The task is to find, among 15 films with (110) faces, a crystal whose surface energy is 0.588 J/m² to within 0.090 J/m². I run PET-MAD-S 1.6+D3(BJ) calculations in UPET for one candidate after another. From earlier calculations I already know the mean nearest-neighbour distance of each candidate:

| candidate | crystal structure | film | mean nearest-neighbour distance (Å) |
|---|---|---|---|
| TiO2(110) | P4_2/mnm | 9.7 Å | 1.88 |
| HgSe(110) | zinc blende | 10.9 Å | 2.62 |
| InSb(110) | zinc blende | 6.9 Å | 2.81 |
| GaP(110) | zinc blende | 7.7 Å | 2.32 |
| NbP(110) | I4_1md | 4.7 Å | 2.49 |
| LaVO4(110) | I4_1/amd | 7.9 Å | 1.83 |
| TiPtGe(110) | half-Heusler | 6.3 Å | 2.51 |
| SrCaSbI(110) | P4/mmm | 9.9 Å | 3.16 |
| SrB6(110) | Pm-3m | 11.8 Å | 1.86 |
| GaAs(110) | zinc blende | 10.0 Å | 2.43 |
| KCl(110) | rock salt | 9.0 Å | 3.04 |
| NbO2(110) | I4_1/a | 6.9 Å | 1.93 |
| AlAgTe2(110) | I-42d | 6.6 Å | 2.61 |
| SrCa2F6(110) | Immm | 13.0 Å | 2.36 |
| CuI(110) | zinc blende | 4.2 Å | 2.51 |

Among films with (110) faces, a larger mean nearest-neighbour distance mostly goes with a lower surface energy, as earlier results show. This tells me which candidate to try.

My first calculation is for NbO2(110), and it gives 1.221 J/m². That is too high, so I turn to a crystal with a larger mean nearest-neighbour distance: SrCa2F6(110), whose mean nearest-neighbour distance is 2.36 Å. It gives 0.556 J/m². This crystal meets the requirement, so no further candidates need to be checked.